Which strain along [010] under uniaxial stress gives TiO2 (C2/m) an effective electron mass of 1.895 mₑ, within 0.010 mₑ? Runs with vdW-DF-cx in SIESTA settle the question. The geometries used here had been relaxed with PBEsol. Calculations are available only at the following settings: -1.5, -0.75, 0, +0.75 and +1.5 %.

The search begins at 0 %, with a result of 1.979 mₑ. The result lies above the target, and one run cannot show which way to move. The run at −1.5 % gives 1.899 mₑ. The result meets the target of 1.895 mₑ within the tolerance, so no further run is needed. The search took two runs.